### Search for the biaxial strain in the (110) plane at which NaCl (rock salt) reaches a target volume per atom

It is to be determined at which biaxial strain in the (110) plane the volume per atom of NaCl (rock salt) reaches 22.512 Å³, within 0.030 Å³. This is answered by calculations with PBEsol in Quantum ESPRESSO. The available settings are limited to 0, +0.75, +1.5 and +2.25 %, and no runs are possible at other values.

The initial setting is 0 %, for which the calculation gives 22.077 Å³.

So far the result is too low. It is known that stretching a crystal usually gives it more volume. The search is therefore moved to +1.5 %, and 22.508 Å³ is obtained.

This is within the tolerance around the target of 22.512 Å³, and the search is ended after two runs.